This brief looks among 14 crystals of space group Pm for one with a minimum optical phonon frequency of 31.0 cm⁻¹, with a tolerance of 3.0 cm⁻¹. Runs use GFN1-xTB in tblite, one candidate at a time.

Known bulk moduli from earlier calculations, one per candidate:

```
candidate    bulk modulus (GPa)
Si2PbN4                   122.9
Si5SnC6                   196.9
Ge8Sn3C                    72.5
Co3PdSi4                  161.9
Si5SnN8                   147.2
Si5PbN8                   144.9
AlGa5As3P3                 63.0
Al4As3P                    68.0
NbW3SeS7                   58.3
Al2Ga2SbP3                 68.8
Ga8Sb2As3P3                60.8
In6AsP5                    65.3
AlGa5As5N                  60.8
ReW3Se6S2                  52.7
```

Earlier results for crystals of space group Pm show that those with a higher bulk modulus mostly have a higher minimum optical phonon frequency. I use this to guide the choice.

I start with Si2PbN4, which gives 54.5 cm⁻¹.

Above the target, so the next candidate should have a lower bulk modulus. Ge8Sn3C, at 72.5 GPa, gives 30.6 cm⁻¹.

The result is close enough to 31.0 cm⁻¹. I take this crystal as the answer.